**Pressure as a handle on the change in volume per atom of MgZnIN (R3m)**

The question is at which pressure the change in volume per atom of MgZnIN (R3m) reaches -8.6 %, within 0.5 %. I answered it with MACE-MPA-0 calculations in MACE 0.3.16. Runs are limited to 4, 8, 12 and 16 GPa, and no other settings are available.

First run: 16 GPa, giving -14.8 %. That first value was too low, and because it came from the setting at the edge of the range, there's just one direction left to try. 12 GPa came next and gave -12.1 %. Drawing a straight line through the last two results puts the target at roughly 6.8 GPa. The closest available setting, 8 GPa, gives -8.8 %. Good enough, as it's inside the tolerance, and the search ends there.